## How the biaxial strain in the (001) plane is chosen to give ZnCdSe2 (P-4m2) a wanted mean nearest-neighbour distance

In this example, the biaxial strain in the (001) plane is sought at which the mean nearest-neighbour distance of ZnCdSe2 (P-4m2) reaches 2.497 Å, within 0.001 Å. The question is answered by calculations with PBEsol in GPAW 26.7.0. It should be kept in mind that runs are possible at 0, +1, +2 and +3 % and at no other settings.

A value of 2.510 Å is found in the first run, which is made at +2 %. The result obtained so far is too high. This can be corrected by using the fact that stretching a crystal usually moves its atoms apart. On that basis 0 % is chosen, giving 2.497 Å. The required accuracy has been reached, and the search is finished with two runs.